Tuning the volume per atom of Na3Sb (P6_3/mmc) by biaxial strain in the (0001) plane

The aim is to find the biaxial strain in the (0001) plane at which Na3Sb (P6_3/mmc) has a volume per atom of 29.965 Å³, within 0.080 Å³. Method: r2SCAN in the unnamed plane-wave code. Calculations can be done at -1.5, -0.75, 0, +0.75 and +1.5 % and at no other setting.

At 0 % the result is 29.133 Å³. +0.75 % comes next, because stretching a crystal usually gives it more volume and the value so far is too low. It gives 29.537 Å³.

The last two results, joined by a straight line, hit the target at about +1.54 %. A run at +1.5 %, the nearest setting, gives 29.946 Å³. Close enough to the target. Search finished after three runs.

The table gives every run from this text in the order it was made.

| strain (%) | volume per atom (Å³) |
|---|---|
| 0 | 29.133 |
| 0.75 | 29.537 |
| 1.5 | 29.946 |